We sought the biaxial strain in the (001) plane at which the density of BaAl4 (I4/mmm) reaches 3.36 g/cm³, within 0.01 g/cm³, using PBEsol calculations in VASP 6.6.1. Runs can be carried out only at 0, +1.5, +3 and +4.5 %, with no intermediate settings.

The first run, at 0 %, gives 3.54 g/cm³. It is known that stretching a crystal usually lowers its density. As the value reached so far is too high, the search moves to the side this points to, where +3 % gives 3.41 g/cm³. From a straight line through the last two points, the target should lie at roughly +4.2 %. The run at +4.5 %, the nearest setting available, yields 3.36 g/cm³. Since this is within the tolerance, the search is complete after three runs.

A full record of these runs, arranged in the order in which they were performed, is given in the table that follows.

| strain (%) | density (g/cm³) |
|---|---|
| 0 | 3.54 |
| 3 | 3.41 |
| 4.5 | 3.36 |